Target: minimum direct gap of 3.018 eV, within 0.100 eV, among 13 crystals of space group R-3m. Method PW91, program VASP, one candidate per run.

Candidates and their mean atomic masses, known in advance:

\begin{tabular}{lr}
\hline
candidate & mean atomic mass (u) \\
\hline
MgGeN2 & 31.24 \\
MgPbSe2 & 97.36 \\
LaSb5O12 & 52.21 \\
LiRhO2 & 35.46 \\
KYS2 & 48.03 \\
InCuO2 & 52.59 \\
LiAlO2 & 16.48 \\
Cs2Al2SO3 & 49.98 \\
InAlN2 & 42.45 \\
NaScO2 & 24.99 \\
LiGaO2 & 27.17 \\
Cs2Sc2SO3 & 54.47 \\
SrCaO2 & 39.92 \\
\hline
\end{tabular}

Previous results show that, for crystals of space group R-3m, the mean atomic masses and minimum direct gaps mostly move in opposite directions: a higher mean atomic mass goes with a smaller minimum direct gap. The choice was made accordingly.

First run, SrCaO2: minimum direct gap 3.609 eV. The value exceeds the target. A higher mean atomic mass is chosen, that of KYS2 (48.03 u), giving 3.026 eV. This result meets the target of 3.018 eV, so the crystal sought has been found, after two runs.